To find the share of Te replaced by Se that gives MgTe (wurtzite) a longitudinal speed of sound of 3.69 km/s within 0.02 km/s, I ran a series of PET-OMAD-S calculations with UPET 0.3.1. Only a fixed set of settings could be run, namely 0, 25, 50, 75 and 100 %.

The first run, at 100 %, gave 4.41 km/s. At the extreme setting used first, the result came out too high. This left settings on one side only, and the following run, at 50 %, gave 3.90 km/s.

A straight line through the last two runs reaches the target at about 29 %. The nearest available setting is 25 %, and it gave 3.75 km/s. The change was in the right direction but too small. A run at 0 % gave 3.69 km/s. This is within the tolerance, so the search ended there after four runs.